The question: which of 13 crystals of space group I-4 has a minimum direct gap of 2.25 eV, within 0.10 eV? The minimum direct gap is calculated with PBE+D3(BJ) in Quantum ESPRESSO 7.5, one candidate at a time. These calculations use structures that were relaxed with PBEsol. Each candidate's mean atomic mass is known in advance, as follows:

| candidate | mean atomic mass (u) |
|---|---|
| Ga2CuAgSe4 | 78 |
| SiGeS4 | 38 |
| AlAsO4 | 28 |
| Ga2CdTe4 | 109 |
| Al5As4P | 47 |
| SiSnS4 | 46 |
| SiPbS4 | 61 |
| Ga2CdS4 | 54 |
| Al2CuAgSe4 | 68 |
| AlPO4 | 20 |
| Ga2CdSe4 | 81 |
| SiGeSn2O8 | 39 |
| AlBiO4 | 50 |

The trend holds within crystals of space group I-4. Earlier results link a higher mean atomic mass to a smaller minimum direct gap in most cases. So the mean atomic mass guides the choice.

We calculate Ga2CuAgSe4 first. Its minimum direct gap is 0.18 eV. The result is too low. SiSnS4 has a lower mean atomic mass, namely 46 u. It comes out at 2.24 eV. This crystal is the one sought. The search took two runs.